Screening crystals that contain cobalt for a target Debye temperature

The search covers 12 crystals that contain cobalt. For each candidate, MACE 0.3.16 calculates the Debye temperature with MACE-MPA-0. The target is 407.71 K, with a tolerance of 10.00 K.

For each candidate, the volume per atom is already known from earlier calculations. The table shows these values.

```
candidate   structure  volume per atom (Å³)
CoNi6Sn        P4/mmm                11.912
Co2BrN           P3m1                13.626
TiNbAl3Co3       R-3m                13.612
CoCuRu           P3m1                12.452
FeCoNi2          Pmm2                11.210
Co2NiPt          Cmmm                12.385
Co3Pd2         I4/mmm                12.932
Ti3CoRuMo        P4mm                14.549
ZrNbCo4Si4       C2/m                12.978
CoPdGe           P3m1                14.059
NaLiCo2O4        P2/m                 9.222
TiAl3Co2        P-3m1                13.681
```

Earlier results for crystals that contain cobalt show that those with a larger volume per atom mostly have a lower Debye temperature. This guides the choice of candidates. The search begins with Co2BrN, which gives a Debye temperature of 287.32 K. The result lies below the target. The search moves to a smaller volume per atom. The next candidate is CoNi6Sn, with 11.912 Å³. It yields 445.34 K. From the two latest results, a linear estimate puts the target at a volume per atom of 12.320 Å³. The next candidate is Co2NiPt, whose volume per atom is 12.385 Å³. The calculation gives 436.32 K. This result is too high. The next candidate therefore has a larger volume per atom. It is Co3Pd2, with a volume per atom of 12.932 Å³. Its result is 411.38 K. The target of 407.71 K is met by this crystal. The search stops after four runs.